The task here is to find the strain along [100] under uniaxial stress that brings the volume per atom of GaInN2 (Cm) to 13.739 Å³, with a tolerance of 0.010 Å³. The answer comes from calculations with PBE using VASP. Calculations are available only at the following settings: -1.5, 0, +1.5 and +3 %.

A first run at 0 % yields 13.830 Å³.
The value so far is too high. Since stretching a crystal usually gives it more volume, the next setting should lie on the side this indicates, so we try -1.5 %. It gives 13.733 Å³.
This is within the tolerance of the target, so the search ends here.